This search looks for the thickness of a film with (001) faces that gives LiCl (rock salt) a band gap of 6.017 eV, within 0.006 eV. Each run is a calculation with PBEsol in FLEUR MaX-R8.1. The calculations could be run only at 7.7, 10.2, 12.8 and 15.4 Å.

We start at 10.2 Å. The result is 5.982 eV. So far the value is too low. To learn which way to move, we also run at 12.8 Å. That gives 6.000 eV.

The last step went the right way, but not far enough. The next run goes further, to 15.4 Å, and gives 6.016 eV. That counts as a match for 6.017 eV. The search stops after three runs.